PBE calculations in VASP 6.6.1 are used to find at which biaxial strain in the (001) plane the mean nearest-neighbour distance of AlGa3AsP3 (Cm) equals 2.4072 Å, within 0.0020 Å. Calculations can be carried out only at the following settings: -1.5, 0, +1.5 and +3 %.

Starting at 0 %, the result is 2.3908 Å. So far the result is too low, and stretching a crystal usually moves its atoms apart. This points to +3 % as the next setting, which yields 2.4161 Å.

Using a straight line through the last two runs, the estimate is about +1.9 %. The nearest setting, +1.5 %, yields 2.4060 Å. That result lies within the tolerance, so the search stops here after three runs.